Which of 12 crystals of space group R3m that contain sulfur has a maximum zone-centre phonon frequency without LO shift of 262 cm⁻¹ within 20 cm⁻¹? To answer this, the maximum zone-centre phonon frequency without LO shift was calculated candidate by candidate using PBEsol in VASP.

The candidates and their bulk moduli, as obtained in earlier calculations, are as follows.

```json
[
  {"candidate": "Cd4HgSe4S", "bulk modulus (GPa)": 53.49},
  {"candidate": "ZnAlAsS", "bulk modulus (GPa)": 72.34},
  {"candidate": "ZnAlPS", "bulk modulus (GPa)": 81.33},
  {"candidate": "GeSn3S4", "bulk modulus (GPa)": 46.62},
  {"candidate": "Be3CdSeS3", "bulk modulus (GPa)": 78.14},
  {"candidate": "MgZnS2", "bulk modulus (GPa)": 67.09},
  {"candidate": "MgCd3Te2S2", "bulk modulus (GPa)": 47.51},
  {"candidate": "Zn4CdS5", "bulk modulus (GPa)": 73.72},
  {"candidate": "ZnAlSbS", "bulk modulus (GPa)": 56.62},
  {"candidate": "TlCdSbS", "bulk modulus (GPa)": 43.75},
  {"candidate": "BeCdSeS", "bulk modulus (GPa)": 66.49},
  {"candidate": "ZnBe3Se2S2", "bulk modulus (GPa)": 82.04}
]
```

Earlier results for crystals of space group R3m that contain sulfur show that those with a higher bulk modulus mostly have a higher maximum zone-centre phonon frequency without LO shift. This trend guided the choice of candidates.

For ZnAlSbS, the first candidate, the calculated maximum zone-centre phonon frequency without LO shift is 407 cm⁻¹. To lower the result, a candidate with a lower bulk modulus was selected: TlCdSbS, with 43.75 GPa. It gives 229 cm⁻¹. Linear estimate: a bulk modulus of about 46.14 GPa. Nearest remaining candidate: GeSn3S4, with 46.62 GPa. Result: 214 cm⁻¹. Against the rule of thumb, GeSn3S4 lies further from the target. Other factors than the bulk modulus evidently matter. The search continues. Since the value falls short of the target, Cd4HgSe4S was taken next because of its higher bulk modulus of 53.49 GPa. The result is 271 cm⁻¹. With this result within the tolerance, the search is complete. It required four runs.